## Progress on screening point defects in crystals that contain nitrogen by defect formation energy

Which of these 10 point defects in crystals that contain nitrogen has a defect formation energy of 5.870 eV, within 0.100 eV? We calculate the defect formation energy one candidate at a time with MACE-MPA-0+D3(BJ) in MACE 0.3.16.

For each candidate, the outward shift of the neighbours is known from calculations done before. The values are:

| candidate | crystal structure | defect | mean outward shift of neighbours (Å) |
|---|---|---|---|
| Sc4InN5 | I4/m | Sc vacancy, cell of 29 atoms | 0.138 |
| MgGeN2 | R-3m | N vacancy, cell of 27 atoms | -0.012 |
| Ga2In3N5 | R3m | In vacancy (site 1 of 3), cell of 29 atoms | -0.009 |
| Ba3Si6N4O9 | P3 | N vacancy (site 1 of 2), cell of 43 atoms | -0.156 |
| Ge3Sn3N8 | R-3m | Sn vacancy, cell of 27 atoms | 0.080 |
| ScAl6GaN8 | C2/m | N vacancy (next to 4 Al, 1 Ga and 1 Sc), cell of 47 atoms | 0.042 |
| Al3Ga2InN6 | Cm | Ga vacancy (site 2 of 2), cell of 35 atoms | 0.165 |
| AlGaInN3 | P3m1 | Ga vacancy, cell of 23 atoms | 0.131 |
| YScAlN3 | P3m1 | Al vacancy, cell of 23 atoms | 0.143 |
| Zr4BrN4Cl3 | – | Br-on-Cl antisite (site 2 of 2), sheet, cell of 36 atoms | 0.008 |

For point defects in crystals that contain nitrogen, past results suggest that a higher defect formation energy usually comes with a larger outward shift of the neighbours. We pick candidates with that in mind.

Our first calculation, for the Sc vacancy in Sc4InN5, gives 8.276 eV. To bring the value down to the target, we chose a crystal with a smaller outward shift of the neighbours, namely the N vacancy in ScAl6GaN8 at 0.042 Å. The result is 3.928 eV. Drawing a straight line through the two latest results, the target should sit at an outward shift of the neighbours of roughly 0.085 Å. Among those left, the Sn vacancy in Ge3Sn3N8 is nearest at 0.080 Å. Its result is 5.959 eV. So this is the crystal we were looking for, and the search ends after three runs.